The elastic constant C44 is to be calculated, candidate by candidate, for 11 crystals of two elements until one matches 19 GPa within 1 GPa. All runs use rSCAN in GPAW 26.7.0. The table lists the mean nearest-neighbour distance for every candidate, taken from previous calculations.

| candidate | structure | mean nearest-neighbour distance (Å) |
|---|---|---|
| PbSe | rock salt | 3.0875 |
| TlI | rock salt | 3.5196 |
| AlSb | zinc blende | 2.6713 |
| BaTe | rock salt | 3.5380 |
| CuBr | zinc blende | 2.4555 |
| LaZn | CsCl type | 3.2490 |
| TlCl | rock salt | 3.2042 |
| RbI | rock salt | 3.7005 |
| BaS | rock salt | 3.2174 |
| CuI | zinc blende | 2.6202 |
| TlBr | rock salt | 3.3334 |

Among crystals of two elements, previous calculations indicate that those with a larger mean nearest-neighbour distance tend to have a lower elastic constant C44. The search uses this trend. We start with BaTe, which gives 12 GPa. The value is too low. Next comes TlBr, with a smaller mean nearest-neighbour distance of 3.3334 Å, giving 3 GPa. Against expectation, the value for TlBr moved away from the target, showing that mean nearest-neighbour distance is not all that counts. To raise the result, the search moves to a smaller mean nearest-neighbour distance with AlSb (2.6713 Å), which gives 42 GPa. Linear estimation gives a mean nearest-neighbour distance of about 3.0618 Å for the target. Among the candidates left, PbSe lies nearest at 3.0875 Å, and its result is 18 GPa. The search concludes with this crystal, which matches the target.